Among 14 films that contain sulfur, I looked for one with a maximum atomic spin moment of 0.532 μB (within 0.100 μB), calculating the candidates one after another with PBE in GPAW 26.7.0.

Here are the values of density of states near the Fermi level for the candidates, all from earlier calculations:

| candidate | crystal structure | film | DOS within 0.2 eV of the Fermi level (states/eV per atom) |
|---|---|---|---|
| Mn2HgS3(100) | Imm2 | 6.1 Å | 0.170 |
| KTiS2(11-20) | R-3m | 7.3 Å | 0.423 |
| Mn3Zn3Te4S2(10-10) | – | 11 Å, S at the surface | 0.450 |
| CrS2(110) | I-42d | 9.0 Å | 0.362 |
| CeAsS(100) | P4/nmm | 5.9 Å | 1.450 |
| LiMnS2(11-20) | R-3m | 3.5 Å | 0.271 |
| TiCrS2(10-10) | P-3m1 | 11.7 Å | 0.632 |
| MnCoS2(11-20) | R-3m | 5.3 Å | 0.554 |
| Cr3S4(001) | C2/m | 10.8 Å | 0.484 |
| Cr3Ge3Te4S2(10-10) | – | 11 Å, S at the surface | 0.353 |
| MnS2(001) | Pa-3 | 8.3 Å | 0.531 |
| Ti5Se2S3(11-20) | – | 8 Å, Se at the surface | 0.684 |
| V2SO3(100) | – | 9 Å, S at the surface | 0.380 |
| V4GaS8(001) | F-43m | 14.6 Å | 0.317 |

Earlier results for films that contain sulfur show that those with a higher density of states near the Fermi level mostly have a smaller maximum atomic spin moment, which helps guide the choice of the next candidate.

First up is Cr3Ge3Te4S2(10-10), with a result of 3.442 μB. As the result lies above the target, the search continues with Ti5Se2S3(11-20), where the density of states near the Fermi level is higher at 0.684 states/eV per atom, and obtains 0.781 μB. That is too high, so the next candidate should have a density of states near the Fermi level that is higher: CeAsS(100), with 1.450 states/eV per atom. It gives 0.417 μB. Going by the results so far and the rule that guided the search, the crystal we want should have a density of states near the Fermi level somewhere between 0.684 states/eV per atom and 1.450 states/eV per atom, but none of the candidates still untried falls in that range. The closest result came from CeAsS(100), at 0.417 μB, so this is where the search ends after three runs.